Matching a wanted work function within a set of films with (0001) faces

Which of 12 films with (0001) faces has a work function of 3.114 eV, within 0.060 eV? The work function is calculated for one candidate at a time with PBE in VASP.

For each candidate, the mean nearest-neighbour distance has already been calculated. These values are as follows.

| candidate | crystal structure | film | mean nearest-neighbour distance (Å) |
|---|---|---|---|
| LaY2(0001) | – | 9 Å, Y at the surface | 3.55 |
| Fe4Co(0001) | R-3m | 8.2 Å | 2.37 |
| Zr3N2(0001) | R-3c | 10.5 Å | 2.18 |
| NbSi2(0001) | P6_222 | 4.4 Å | 2.59 |
| Ti3Sn(0001) | P6_3/mmc | 7.1 Å | 2.87 |
| La(0001) | – | 9 Å, La at the surface | 3.64 |
| Hf3Sb(0001) | P6_3/mmc | 10.3 Å | 3.02 |
| CrW4(0001) | R-3m | 9.0 Å | 2.57 |
| In3Cu2(0001) | – | 14 Å, Cu at the surface | 2.82 |
| HfNi3(0001) | P6_3/mmc | 10.7 Å | 2.55 |
| Cu(0001) | hcp | 6.4 Å | 2.55 |
| Ni(0001) | hcp | 18.4 Å | 2.48 |

Among films with (0001) faces, a larger mean nearest-neighbour distance has in earlier results mostly gone together with a smaller work function. The search makes use of this tendency.

Cu(0001) is calculated first. Its work function is 4.786 eV. The result is too high, so a crystal with a larger mean nearest-neighbour distance is taken next: La(0001), with a mean nearest-neighbour distance of 3.64 Å. It gives 3.081 eV. This is the crystal that was sought, and the search ends here.